# Search over share of Mg replaced by Zn for a target mean nearest-neighbour distance of MgF2 (rutile)

For MgF2 (rutile), the share of Mg replaced by Zn was sought at which the mean nearest-neighbour distance equalled 1.9884 Å to within 0.0020 Å. The mean nearest-neighbour distance was calculated with PBEsol using VASP 6.6.1. Only the settings 0, 25, 50 and 75 % were accessible to the calculations.

A first calculation was carried out at 50 % and gave 1.9996 Å. The result exceeded the target. With only one run, the direction of change was not yet known, so a further run was made at 0 %, which gave 1.9837 Å. Drawing a straight line through the two most recent results gave an estimate of about 15 %. At 25 %, the nearest setting available, the value was 1.9923 Å. No available setting met the tolerance. The target, 1.9884 Å, fell between the results at 0 % and 25 %, and of these 25 % came nearest, giving 1.9923 Å. Linear interpolation between them suggested a setting of about 14 %.